Dependence of the density of Zr3HfO8 (C2/m) on pressure

Calculations with LDA in GPAW are used to determine the pressure at which Zr3HfO8 (C2/m) has a density of 8.11 g/cm³, within 0.02 g/cm³. Runs can be carried out at 0, 4, 8 and 16 GPa, and at no other settings.

The search begins at 0 GPa, where the result is 7.69 g/cm³. It is known that pressure raises the density. With the current value too low, the search therefore continues at 8 GPa, where the result is 7.90 g/cm³.

A linear estimate based on the last two results gives about 16.0 GPa. At 16 GPa, the nearest available setting, the value is 8.10 g/cm³. The result is close enough to the target value of 8.11 g/cm³, so the search ends after three runs.